Among 13 crystals that contain thallium, the search is for one with an elastic constant C12 of 30.0 GPa within 4.0 GPa, using PET-OMat-S calculations in UPET, one candidate at a time. For each candidate, the formation energy is already known from earlier calculations:

```
candidate,structure,formation energy (eV/atom)
GaTlFe2Co4,R-3m,0.0763
Mg2AlTl,F-43m,0.1155
Tl2Te5,I4/m,-0.0535
GaTlAsP,P3m1,-0.0268
Rb2GaTlCl6,P4/mmm,-1.4669
Ga2TlSb3,I-4m2,-0.0329
InTlSbN,P3m1,0.2390
MnTlNi2,Heusler,0.1451
LuMgIn3Tl3,P-4m2,-0.1146
K2InTl,F-43m,-0.0629
Tl2Pt,I4/mcm,-0.0702
Li2InTl,F-43m,-0.1748
Mg2InTl,F-43m,0.0259
```

Guiding the choice is a trend seen in earlier results for crystals that contain thallium, where a higher formation energy mostly goes with a higher elastic constant C12.

1. A first calculation, for Li2InTl, yields an elastic constant C12 of 21.7 GPa.
2. Too low. Next comes Tl2Pt, whose formation energy is higher, at -0.0702 eV/atom, and its result is 48.6 GPa.
3. The last two results, joined by a straight line, point to a formation energy near -0.1425 eV/atom. Next is LuMgIn3Tl3, whose formation energy of -0.1146 eV/atom is closest, and it gives 33.1 GPa.

That value lies close enough to 30.0 GPa, and this crystal ends the search after three runs.